**Finding the biaxial strain in the (001) plane that gives GaAlN2 (P4/mmm) a chosen minimum direct gap**

At which biaxial strain in the (001) plane does the minimum direct gap of GaAlN2 (P4/mmm) reach 2.40 eV, within 0.03 eV? We answer this with PBEsol calculations in VASP. We can run the calculation only at -1.6, -0.8, 0, +0.8 and +1.6 %.

We start the search at 0 %, which gives 2.21 eV. The result lies below the target. Since a single run does not show the direction, we try +0.8 % next and obtain 2.02 eV. A linear estimate from the last two runs places the target near -0.80 %. We run at -0.8 %, the closest available setting, and obtain 2.30 eV. A straight line through the last two runs reaches the target at about -1.37 %. The nearest available setting is -1.6 %, and it gives 2.41 eV. The value falls within the tolerance, which concludes the search.

For reference, the next table gathers all of these runs in the sequence in which they were performed.

| strain (%) | minimum direct gap (eV) |
|---|---|
| 0 | 2.21 |
| 0.8 | 2.02 |
| -0.8 | 2.30 |
| -1.6 | 2.41 |